## A search of crystals of space group P-4m2 by band gap

Among 11 crystals of space group P-4m2, I searched for one with a band gap of 1.7 eV, within 0.1 eV. The calculations used r2SCAN+D3(BJ) in VASP, one candidate per run. Earlier calculations give the formation energy of each candidate. Here they are:

| candidate | formation energy (eV/atom) |
|---|---|
| CdCl2 | -1.276 |
| Al2SbAs | -0.369 |
| Ga2SbAs | -0.287 |
| ZnHgSe2 | -0.511 |
| MgZnCl4 | -1.734 |
| Cd2SeO | -0.905 |
| MgAu2F12 | -1.429 |
| AlInP2 | -0.530 |
| Zn2SeO | -1.121 |
| In2SbAs | -0.265 |
| InBP2 | -0.028 |

Among crystals of space group P-4m2, a higher formation energy mostly goes with a smaller band gap. That is what earlier results show. It guided my choice here. ZnHgSe2 came first. Its band gap is 0.4 eV. That is too low. So the next candidate has a lower formation energy: Cd2SeO, at -0.905 eV/atom. It gives 0.5 eV. Too low, so I picked MgAu2F12, whose formation energy is lower at -1.429 eV/atom. Its result is 1.7 eV. That matches the target of 1.7 eV. The search ends with this crystal, after three runs.